The target was a density of 5.55 g/cm³ for Al2GaInO6 (R3), within 0.01 g/cm³, reached by varying the strain along [11-20] under uniaxial stress. The calculations used PBE in VASP 6.6.1. Runs were possible only at -3, -1.5, 0, +1.5 and +3 %.

At −1.5 %, the first run gave 5.58 g/cm³. The last value came out too high. As stretching a crystal usually lowers its density, the appropriate side was clear, and 0 % produced 5.55 g/cm³. This met the target: at 0 % the result was 5.55 g/cm³, after two runs.